### Which of the crystals that contain zirconium has the density of states near the Fermi level I want?

Using WC in GPAW 26.7.0, I searched 12 crystals that contain zirconium for a density of states near the Fermi level of 0.240 states/eV per atom, within 0.020 states/eV per atom, one calculation at a time. All structures were first relaxed with PBE, and the calculations start from those.

Each candidate's mean atomic mass was available before the search:

| candidate | mean atomic mass (u) |
|---|---|
| ZrTiW2Si4 (Pm) | 77.39 |
| ZrHfSi2 (P2_1/m) | 81.47 |
| Sr2ZrNbO6 (P4/mmm) | 45.54 |
| ZrHfIn2Si2 (P-3m1) | 92.59 |
| ZrAlNi (P-62m) | 58.97 |
| Zr2InAu2 (P4/mbm) | 138.24 |
| Zr2InNi2 (P4/mbm) | 82.93 |
| ZrIr2 (cubic Laves) | 158.55 |
| Zr2FeB2 (P4/mbm) | 51.98 |
| ZrTe (Pnma) | 109.41 |
| Zr2CuOs (P4/mmm) | 109.06 |
| ZrC (rock salt) | 51.62 |

Earlier results for crystals that contain zirconium show that those with a higher mean atomic mass mostly have a higher density of states near the Fermi level, and I used this to guide my choice.

I started with ZrIr2, which gives 0.965 states/eV per atom. Since the value is too high, I chose Zr2FeB2, with a mean atomic mass of 51.98 u, which is lower. The result is 0.380 states/eV per atom. The value is too high, so the next candidate has a lower mean atomic mass: Sr2ZrNbO6, at 45.54 u, giving 0.252 states/eV per atom. So this is the crystal the search was meant to find.